Finding the pressure that gives GeSb2Te2Se2 (I-4m2) a chosen lattice parameter c

Calculations in VASP with r2SCAN are used here. They should find the pressure at which GeSb2Te2Se2 (I-4m2) reaches a lattice parameter c of 11.0264 Å, within 0.0200 Å. For this search, the available settings are 0, 1, 2 and 4 GPa. Values in between cannot be calculated.

We start at 1 GPa. The result is 11.2435 Å. Our value is too high. Because pressure usually shortens the lattice parameters, the search moves toward 4 GPa. That run gives 11.0274 Å. It meets the tolerance. In total the search took two runs.